# Looking for a crystal with a chosen effective electron mass among crystals of three elements

Among 14 crystals of three elements, I searched for the one whose effective electron mass is 0.42 mₑ, with a tolerance of 0.02 mₑ. I calculated the effective electron mass for each candidate in turn using PBEsol in VASP.

From earlier calculations, I already knew the minimum direct gap of each candidate. These values are listed here:

| candidate | structure | minimum direct gap (eV) |
|---|---|---|
| AgPO3 | R3m | 1.33 |
| Al2InAs3 | P3m1 | 0.79 |
| BaTiO3 | P4mm | 2.17 |
| Cs6Br4O | R-3c | 2.01 |
| Zn7HgTe8 | Pm | 0.79 |
| Na3GaO3 | C2/m | 2.51 |
| KYF4 | R-3m | 7.22 |
| Mg5Cd3S8 | P222 | 2.30 |
| Sc2Si2O7 | Fd-3m | 3.87 |
| CuBiO2 | Immm | 0.65 |
| Y3ClO4 | P4/mmm | 2.03 |
| BaSb2O6 | P-31m | 3.18 |
| Al6GaP7 | R3m | 2.12 |
| ZnCd3Te4 | Cm | 0.71 |

I chose the next candidate based on earlier results for crystals of three elements, where a larger minimum direct gap usually comes with a larger effective electron mass.

1. I started with Cs6Br4O, which gave 0.36 mₑ.
2. Since the result was below the target, I moved to a larger minimum direct gap and tried Mg5Cd3S8 (2.30 eV), which gave 0.22 mₑ.
3. For Mg5Cd3S8, the value went in the wrong direction, which shows that the minimum direct gap alone does not decide the result. I kept on with the search. Because the result was too low, I looked for a larger minimum direct gap and chose Na3GaO3 at 2.51 eV. I got 0.36 mₑ.
4. This was too low, so I chose a crystal with a larger minimum direct gap next: Sc2Si2O7, whose minimum direct gap is 3.87 eV. It gave 1.71 mₑ.
5. Because the result was too high, I looked for a smaller minimum direct gap and chose BaSb2O6 at 3.18 eV. I got 0.42 mₑ.

That meets the target of 0.42 mₑ within the tolerance, so this is the crystal I wanted, found after five runs.